At which share of Cd replaced by Hg does the mean nearest-neighbour distance of Cd5Te4Se (I-4) reach 2.7295 Å, within 0.0004 Å? We answer this with PBEsol calculations in VASP 6.6.1. The available settings are 0, 20, 60, 80 and 100 %. No other settings can be run.

At 20 %, the first run gives 2.7307 Å. Too high. A second run at 80 % is needed to see the trend. It gives 2.7396 Å. That moved away from the target. We switch to 0 % and get 2.7286 Å. The target of 2.7295 Å lies between the results for 0 % and 20 %, which are neighbouring settings. Neither result is within the tolerance. The closest is 0 %, with 2.7286 Å. A straight line between the two results reaches the target at about 9 %.